**Determination of the biaxial strain in the (001) plane at which Y2ZrO5 (C2/c) attains a given band gap**

At what biaxial strain in the (001) plane does the band gap of Y2ZrO5 (C2/c) come to 4.059 eV? A result within 0.006 eV is accepted, and each run is made with PBE in SIESTA. It is assumed that runs are possible at 0, +0.75, +1.5 and +2.25 % and at no other settings.

A starting value of 4.179 eV is obtained at 0 %. The first run was made at the extreme setting, and the value obtained is too high. Only settings on one side remain, so +1.5 % is taken next. It gives 4.119 eV.

The target has been approached but not reached. Continuing in the same direction, +2.25 % is chosen, and 4.056 eV is obtained. The result agrees with the target within the tolerance, so the search is stopped after three runs. Interpolation between the calculated points places exactly 4.059 eV at roughly +2.214 %.